### Search among crystals that contain selenium for a target mean nearest-neighbour distance

We look for a crystal among 14 crystals that contain selenium with a mean nearest-neighbour distance of 2.368 Å, to within 0.010 Å. Each run covers one candidate, with Stillinger-Weber in LAMMPS 22 Jul 2025.

The mean atomic mass of each candidate is already known:

| candidate | structure | mean atomic mass (u) |
|---|---|---|
| Zn3TeSe2 | Imm2 | 80.3 |
| Cd5HgSe3S3 | Cm | 91.3 |
| Zn3SeS2 | P3m1 | 56.5 |
| ZnCdHgSe3 | P3m1 | 102.5 |
| Zn3Cd5SeS7 | R3m | 66.3 |
| ZnCd2Te2Se | P3m1 | 104.1 |
| Zn3HgTe2Se2 | Cm | 101.2 |
| Zn3CdSe2S2 | Pm | 66.3 |
| Zn4HgTeSe4 | Imm2 | 90.6 |
| Zn5Hg3SeS7 | P3m1 | 77.0 |
| Zn4HgTe2Se3 | R3m | 95.4 |
| Zn5TeSeS3 | P1 | 63.0 |
| Cd3HgTe3Se | R3m | 124.9 |
| Zn5HgTe4Se2 | P3m1 | 99.7 |

Earlier results for crystals that contain selenium show that those with a higher mean atomic mass mostly have a larger mean nearest-neighbour distance. This guides the choice. Starting with Zn5HgTe4Se2, we obtain a mean nearest-neighbour distance of 2.563 Å. This is too high, so next is a crystal with a lower mean atomic mass: Zn5TeSeS3, with 63.0 u. It gives 2.402 Å. Too high. We move to a lower mean atomic mass and take Zn3SeS2 (56.5 u), which gives 2.365 Å. This is the crystal that was looked for, and the search ends.